At which pressure does the lattice parameter b of KYSn2O6 (Amm2) reach 5.5929 Å, within 0.0040 Å? Calculations with r2SCAN in VASP answer this. The choice is limited to 0, 2.5, 5 and 7.5 GPa, since runs are possible only there.

Starting at 0 GPa, the value is 5.6739 Å. The value so far is too high. Since pressure usually shortens the lattice parameters, the next setting is 5 GPa, which gives 5.6183 Å. A linear estimate from the last two runs puts the target near 7.3 GPa. The closest available setting is 7.5 GPa, which gives 5.5939 Å. This meets the target of 5.5929 Å within the tolerance after three runs.

The complete set of runs, in chronological order, is given in the table.

| pressure (GPa) | b (Å) |
|---|---|
| 0 | 5.6739 |
| 5 | 5.6183 |
| 7.5 | 5.5939 |